## Finding the right mean nearest-neighbour distance among crystals that contain indium

We want a crystal with a mean nearest-neighbour distance of 2.164 Å, within 0.020 Å, from a list of 13 crystals that contain indium. Method: PET-OMat-S, program: UPET, one candidate per run. Here is the mean atomic mass for every candidate, known before the search:

```json
[
  {"candidate": "ZnIn2TeSe3 (Cm)", "mean atomic mass (u)": 94},
  {"candidate": "In2Cu3PdSn2 (Pm)", "mean atomic mass (u)": 96},
  {"candidate": "Sc3InC (Pm-3m)", "mean atomic mass (u)": 52},
  {"candidate": "Li4In2CoCu (R3m)", "mean atomic mass (u)": 47},
  {"candidate": "In2S3 (I4_1md)", "mean atomic mass (u)": 65},
  {"candidate": "Ga2InAsP2 (P3m1)", "mean atomic mass (u)": 65},
  {"candidate": "Sc2Al2InN5 (R3m)", "mean atomic mass (u)": 33},
  {"candidate": "InCu2Sn (P-6m2)", "mean atomic mass (u)": 90},
  {"candidate": "GaIn4As2P3 (R3m)", "mean atomic mass (u)": 77},
  {"candidate": "In2Cu9Sn (P-3m1)", "mean atomic mass (u)": 77},
  {"candidate": "Al5In2N7 (I-4m2)", "mean atomic mass (u)": 33},
  {"candidate": "Ga3InN4 (P4/mmm)", "mean atomic mass (u)": 48},
  {"candidate": "CaLaIn2 (I4/mmm)", "mean atomic mass (u)": 102}
]
```

Among crystals that contain indium, a higher mean atomic mass mostly goes with a larger mean nearest-neighbour distance in earlier results. We use that to guide the choice.

In2S3 goes first and gives 2.457 Å. Since the value exceeds the target, the next candidate is Li4In2CoCu, whose mean atomic mass is lower at 47 u. Its result is 2.672 Å. That went the wrong way for Li4In2CoCu. Mean atomic mass clearly isn't the whole story, but the search goes on. Since the value exceeds the target, the next candidate is Sc2Al2InN5, whose mean atomic mass is lower at 33 u. Its result is 2.164 Å. This one fits 2.164 Å within the tolerance, so the search ends here after three runs.